### Which of the films that contain cadmium meets the electron affinity target

Target: an electron affinity of 4.07 eV, within 0.05 eV, among 9 films that contain cadmium. Calculations run one candidate at a time, with PBEsol in Quantum ESPRESSO. The candidates, with mean nearest-neighbour distance as known from earlier calculations:

```
candidate       crystal structure    film  mean nearest-neighbour distance (Å)
NaLaCd4P4(100)               P2/m  14.0 Å                               2.6309
Cd2P3I(001)                  C2/c   7.4 Å                               2.4592
Cd4HgTe5(100)                Imm2   4.6 Å                               2.7458
CdSiP2(11-20)                 R3m   7.8 Å                               2.2714
V2CdO6(010)                  C2/m   5.3 Å                               1.7478
Cd3Hg2Se5(100)              I-4m2   6.5 Å                               2.5994
CdCu2SnO4(010)               C2/m   6.5 Å                               1.9047
ZnCdTe2(110)                I-42d   8.9 Å                               2.6447
CdTiO3(10-11)                 R-3   8.7 Å                               1.9075
```

Among films that contain cadmium, a larger mean nearest-neighbour distance has mostly gone with a smaller electron affinity in earlier results, so that guides which candidate to try. CdSiP2(11-20) is calculated first and gives 4.67 eV. Since the value is too high, NaLaCd4P4(100) is tried next for its larger mean nearest-neighbour distance of 2.6309 Å. It gives 3.42 eV. Linear estimate from the last two results: a mean nearest-neighbour distance of about 2.4440 Å. Next is Cd2P3I(001) (2.4592 Å), the closest left, with 4.54 eV. The last two results give a linear estimate of about 2.5313 Å for the mean nearest-neighbour distance. Among the remaining crystals Cd3Hg2Se5(100) is closest, at 2.5994 Å. It gives 4.43 eV. Target 4.07 eV not reached. The rule behind the search and the results to date point to a mean nearest-neighbour distance between 2.5994 Å and 2.6309 Å. No untried candidate lies there. The closest result came from Cd3Hg2Se5(100), with 4.43 eV.